Finding the strain along [100] under uniaxial stress that gives GaAl3N4 (Pm) a chosen band gap

We want the strain along [100] under uniaxial stress that brings the band gap of GaAl3N4 (Pm) to 4.59 eV, to within 0.01 eV. Calculations with HSE06@PBE in GPAW 26.7.0 are used to find it. We did not relax the structures with the same method: that step was done with PBEsol. The available settings are 0, +1.2, +2.4 and +3.6 %. Calculations at any other setting cannot be requested.

A first run at +1.2 % yields 4.78 eV. This is above the target, and one run does not show which way to go, so a second run is made at 0 %. It gives 4.87 eV.

From a straight line through the last two points, the target should lie near +3.7 %. The nearest setting we can use is +3.6 %, and it gives 4.59 eV. The result is within the tolerance, which ends the search.